Using EAM in LAMMPS, we search for the biaxial strain in the (0001) plane at which the density of Co2Ni2Pt (R-3m) equals 11.979 g/cm³ within 0.020 g/cm³. Calculations can be run at -0.8, 0, +0.8 and +1.6 % and at no other settings.

At 0 %, the first run gives 12.089 g/cm³.

It is known that stretching a crystal usually lowers its density. With the value too high, the next setting is +0.8 %, and it gives 11.970 g/cm³. This is close enough to the target, and the search ends after two runs.